**Search for a given effective hole mass among crystals of space group C2**

This entry seeks, among 12 crystals of space group C2, one with an effective hole mass of 0.708 mₑ, within 0.100 mₑ. The effective hole mass is calculated for one candidate at a time with GLLB-SC in GPAW. Relaxed structures served as input, obtained beforehand with PBEsol.

Known values of the minimum direct gap from earlier calculations are collected for all candidates here.

| candidate | minimum direct gap (eV) |
|---|---|
| Zn2BeHgTe4 | 1.673 |
| Si3Ge5Sn2 | 1.195 |
| MgHgSnSe2S2 | 2.522 |
| ZnHgSnSe2S2 | 1.836 |
| SiSnSe2S2 | 3.016 |
| Si3CO8 | 9.877 |
| Zn2Sn2AsP3 | 1.285 |
| Si3GeO8 | 8.302 |
| HfSnSe2S2 | 2.225 |
| Al6SbAs2P3 | 2.007 |
| CdHgSnSe2S2 | 1.779 |
| BiSbSe3 | 1.312 |

Within crystals of space group C2, earlier results link a larger minimum direct gap to a larger effective hole mass in most cases, which guides the choice of candidates.

1. The first candidate is Al6SbAs2P3, with an effective hole mass of 0.332 mₑ.
2. With the result too low, SiSnSe2S2 is chosen for its larger minimum direct gap of 3.016 eV. It returns 0.728 mₑ.

This is the crystal the search was looking for, found after two runs.